Selecting from films with (001) faces by ionisation energy

The question here is which of 11 films with (001) faces has an ionisation energy of 6.97 eV, within 0.09 eV. The ionisation energy was calculated with r2SCAN in GPAW 26.7.0, for one candidate at a time. Earlier calculations give the band gap of every candidate. These values are collected in the table below.

```
candidate      crystal structure              film  band gap (eV)
MgHf2O5(001)                Cmcm            10.4 Å            4.2
NaCl(001)              rock salt             8.4 Å            5.9
RbCl(001)              rock salt            16.7 Å            5.5
SnS2(001)                  Fd-3m             5.3 Å            1.6
GeSn(001)                   Pmma  12.3 Å, H-capped            0.2
Al2Si2O7(001)               C2/c             8.8 Å            5.5
C(001)                      Ia-3   4.5 Å, H-capped            3.3
ZrO2(001)               P4_2/mnm             8.1 Å            3.5
MgGeO3(001)                 Pnma             5.0 Å            2.9
CsI(001)               rock salt            11.7 Å            4.5
SiGe2(001)                  C2/c   6.5 Å, H-capped            1.4
```

In earlier results for films with (001) faces, the band gap and the ionisation energy mostly rise together, so that a larger band gap goes with a higher ionisation energy. We use this to pick candidates. For the first candidate, RbCl(001), the calculation yields an ionisation energy of 6.31 eV. This is too low, so the next candidate should have a larger band gap. We chose NaCl(001), with a band gap of 5.9 eV, which gives 7.04 eV. This crystal therefore meets the requirement, and no further candidates need to be calculated.